## Adjusting share of Te replaced by S to obtain a given density for Cd2TeSe (R3m)

At which share of Te replaced by S does the density of Cd2TeSe (R3m) come to 5.38 g/cm³, within 0.04 g/cm³? I settle this with PBEsol calculations in VASP. I can run the calculations only at the following settings: 0, 33.3, 66.7 and 100 %.

I begin with a run at 33.3 % and obtain 5.63 g/cm³. The result exceeds the target. To see which way to move, I make a second run at 100 %, which gives 5.27 g/cm³. From a straight line through the last two results, I expect the target near 80 %. At 66.7 %, the nearest setting I can use, the result is 5.47 g/cm³. Between 66.7 % and 100 % there is no further setting to try, and the target of 5.38 g/cm³ falls between their results. Neither is within the tolerance. Closest: 66.7 %, giving 5.47 g/cm³. Linear estimate for the target: about 82 %.